Objective: find the biaxial strain in its plane at which the electron affinity of P (single layer) reaches 4.34 eV, within 0.01 eV. Method: vdW-DF-C09 calculations in SIESTA. Runs are available only at the following settings: -1.6, -0.8, 0, +0.8 and +1.6 %.

A first calculation at -1.6 % returns 4.40 eV. The first run used an end setting of the range and the result was too high. Only settings on one side remain. The next run uses -0.8 %, which gives 4.34 eV. This is within tolerance of the target, and the search ends.